In this part we want to find which of 10 crystals of three elements has a maximum zone-centre phonon frequency without LO shift of 284.3 cm⁻¹, within 20.0 cm⁻¹. The maximum zone-centre phonon frequency without LO shift is calculated for one candidate at a time with SevenNet-l3i5 in SevenNet. The table below lists the mean nearest-neighbour distance of each candidate, taken from earlier calculations.

| candidate | structure | mean nearest-neighbour distance (Å) |
|---|---|---|
| Ca5Te4O | I4/mmm | 2.81 |
| Zn2PCl | P-6m2 | 2.45 |
| LiSbF6 | R-3 | 1.96 |
| Y4AlN5 | R-3m | 2.37 |
| La3SnO | Pm-3m | 2.74 |
| ZrNbN2 | P-6m2 | 2.24 |
| TaSi2C3 | Imm2 | 1.93 |
| MgZnPt | Imma | 2.68 |
| TiPdSi | F222 | 2.65 |
| WMoO6 | Pmm2 | 1.85 |

Previous results for crystals of three elements suggest that the mean nearest-neighbour distance and the maximum zone-centre phonon frequency without LO shift tend to move in opposite directions: a larger mean nearest-neighbour distance mostly means a lower maximum zone-centre phonon frequency without LO shift. We let this guide our choice. The first candidate is TiPdSi, and its maximum zone-centre phonon frequency without LO shift comes out as 325.2 cm⁻¹. This is higher than we want, so we went to La3SnO, whose mean nearest-neighbour distance of 2.74 Å is larger. We get 248.7 cm⁻¹. A linear estimate based on the last two results gives a mean nearest-neighbour distance of about 2.70 Å. Of the remaining crystals, MgZnPt is closest at 2.68 Å, and its result is 290.6 cm⁻¹. Since this is within the tolerance of the target, we can stop here.